Task: find the biaxial strain in the (001) plane that gives Sr2MgWO6 (I4/m) a band gap of 3.01 eV, within 0.01 eV. The answer comes from LDA calculations done in GPAW 26.7.0. Before these calculations, the structures had been relaxed with PBE. Runs can only be done at -3.6, -2.4, -1.2 and 0 %.

Starting at −3.6 %, the calculation gives 3.04 eV.

The result of the first run, taken at an end of the available settings, is too high. This leaves the settings on one side only. With −1.2 %, the calculation gives 2.93 eV.

By a linear estimate from the last two runs, the target lies at about −2.9 %. The next run uses the nearest setting, −2.4 %, and gives 2.99 eV.

The target of 3.01 eV falls between two neighbouring settings, −3.6 % and −2.4 %. Neither result is close enough. The closer of the two is −2.4 %, which gives 2.99 eV. Drawing a straight line between the results, the target corresponds to about −2.9 %.